## Dependence of the lattice parameter b of Bi2S3 (R-3m) on the share of S replaced by Se

This section determines the share of S replaced by Se that brings the lattice parameter b of Bi2S3 (R-3m) to 4.01 Å, to within 0.01 Å, using PET-OMat-S+D3(BJ) as implemented in UPET 0.3.1. Calculations are available only at the settings 0, 33.3, 66.7, 83.3 and 100 %.

At 66.7 %, the first calculation yields 4.11 Å. A second point is needed, as the value is too high but one run cannot show which way to go. At 100 %, the result is 4.15 Å. Since the previous step led away from the target, the next setting, 33.3 %, lies on the opposite side. The result is 4.06 Å. The last run came closer but fell short, so the setting is moved further, to 0 %. This gives 4.01 Å. The result falls within the tolerance, which ends the search after four runs.